## Finding the strain along [0001] under uniaxial stress that gives BN (wurtzite) a chosen volume per atom

For BN (wurtzite), the question is at which strain along [0001] under uniaxial stress the volume per atom reaches 6.05 Å³, within 0.02 Å³. Calculations with r2SCAN in the unnamed code answer it one run at a time. Only the following settings can be computed: -3, -1.5, 0, +1.5 and +3 %.

The first run, at 0 %, gives 5.90 Å³. With the current result too low, physics offers a clear hint: stretching a crystal usually gives it more volume. Following that hint, the search moves to +1.5 %, which gives 5.98 Å³. If the result changed in a straight line, the target would lie at about +2.8 %. The run at +3 %, the nearest available setting, gives 6.06 Å³. With this, the target of 6.05 Å³ is met within the tolerance, and no further runs are needed.